Here we want to know what share of Si replaced by Ge brings the Young's modulus of Si (diamond) to 135.6 GPa, within a tolerance of 2.0 GPa. Each step is a calculation with PBE using Quantum ESPRESSO 7.5. Before you choose, check which settings are available. The calculations exist only for 0, 25, 50, 75 and 100 %.

To begin, a run at 0 % yields 151.8 GPa.

Because we started at an extreme setting and the result was too high, there is only one direction left to go. Next comes 50 %, which gives 134.8 GPa. Here the result matches the target of 135.6 GPa within the tolerance, and the search ends.